My aim in this section is to find the strain along [0001] under uniaxial stress at which Co6Ni5Rh (P3m1) attains a volume per atom of 11.323 Å³, to within 0.007 Å³. The calculations were done with PBE, using the unnamed code. The available data are limited to the settings -0.8, 0, +0.8 and +1.6 %.

I started the search at 0 %, where the value comes out as 11.274 Å³.
The value so far is too low. Since stretching a crystal usually gives it more volume, I move to +0.8 %, which gives 11.323 Å³.
This meets the target of 11.323 Å³ within the tolerance, which concludes the search.